### Finding the biaxial strain in the (001) plane that gives Y6AlPbC2 (P4/mmm) a chosen mean nearest-neighbour distance

We look for the biaxial strain in the (001) plane at which the mean nearest-neighbour distance of Y6AlPbC2 (P4/mmm) reaches 2.5410 Å, within 0.0030 Å, using LDA in Quantum ESPRESSO. Any run has to use one of -3, -2, -1 and 0 %.

The first run, at 0 %, gives 2.5955 Å.

It is known that stretching a crystal usually moves its atoms apart. As the current value is too high, the search moves to -2 % and obtains 2.5621 Å.

Linearly, the last two runs point to about -3.3 %. Running at -3 %, the nearest available, yields 2.5429 Å.

This lies within the tolerance of the target, so the search ends after three runs.

The following table gives each run in turn, from first to last.

```
strain (%)	mean nearest-neighbour distance (Å)
0	2.5955
-2	2.5621
-3	2.5429
```